This entry records a search among 12 crystals that contain lithium for one with a density of 4.692 g/cm³, to within 0.200 g/cm³. Candidates are calculated one after another using PBEsol in Quantum ESPRESSO 7.5. As a guide, the mean atomic mass of each candidate is tabulated below.

```
candidate,structure,mean atomic mass (u)
Li2NbSbO6,P4/mmm,32
LiTa2CuO6,R3,53
Li7HfO6,R3,23
Na3LiS4,P-6m2,26
Li2NbVO6,R3,25
LiInC,half-Heusler,45
LiAlAg2,Heusler,62
Li3InN2,I4_1/amd,27
LiCdHg6,P4/mmm,165
SrLi3AuSb2,R3m,78
Li2MgPb,P6_3/mmc,61
Li2Pt,P6_3/mmc,70
```

In earlier work on crystals that contain lithium, crystals with a higher mean atomic mass have mostly shown a higher density. The next candidate is chosen with this in mind.

First, Li2Pt was calculated, giving 8.835 g/cm³. The value lies above the target. The next calculation was for Li7HfO6, which has a lower mean atomic mass (23 u), and the result was 4.020 g/cm³. Drawing a straight line through the previous two results pointed to a mean atomic mass of about 30 u. Among those left, Li2NbSbO6 (32 u) was closest. Its result was 4.493 g/cm³. This identifies the crystal in question, and no further candidates were examined.